Elastic constant C12 among crystals of space group P-43m that contain arsenic

The question addressed here is which of 11 crystals of space group P-43m that contain arsenic has an elastic constant C12 of 54.3 GPa, within 1.0 GPa. The elastic constant C12 is calculated for one candidate at a time with MACE-MPA-0 in MACE 0.3.16. The formation energies of the candidates are known from previous calculations and are given below.

\begin{tabular}{lr}
\hline
candidate & formation energy (eV/atom) \\
\hline
Ga3AlAs4 & -0.387 \\
Cu3AsSe4 & -0.145 \\
In4Sb3As & -0.141 \\
Mg3Cu3As4 & -0.178 \\
Al4Sb3As & -0.224 \\
In4As3P & -0.243 \\
In4SbAs3 & -0.200 \\
Al4SbAs3 & -0.380 \\
Al4As3P & -0.518 \\
Mg4Cu4AsP3 & -0.335 \\
Mg3Pd3As4 & -0.317 \\
\hline
\end{tabular}

Prior results for crystals of space group P-43m that contain arsenic suggest that the elastic constant C12 is mostly lower where the formation energy is higher, and the search makes use of this relation.

Starting with Mg3Pd3As4, the calculated elastic constant C12 amounts to 68.6 GPa. Since the value exceeds the target, the search turns to a crystal with a higher formation energy, namely Mg3Cu3As4 (-0.178 eV/atom). The result is 53.8 GPa. Mg3Cu3As4 meets the target with a value of 53.8 GPa. The search required two runs.